We sought the pressure at which the Fermi velocity of AlCuPtRh (F-43m) reaches 4.54 ×10⁵ m/s to within 0.01 ×10⁵ m/s, using r2SCAN calculations in GPAW 26.7.0. The structures were not relaxed in this step but had already been optimised with PBEsol. Runs are available at 0, 3, 6 and 9 GPa and at no other settings.

At 0 GPa, the initial run gave a value of 4.50 ×10⁵ m/s. An extreme setting was used for the first run, and its value fell short of the target. The remaining candidates therefore all lay to one side of it. Moving to 3 GPa gave 4.54 ×10⁵ m/s. With this value inside the tolerance, the search was concluded.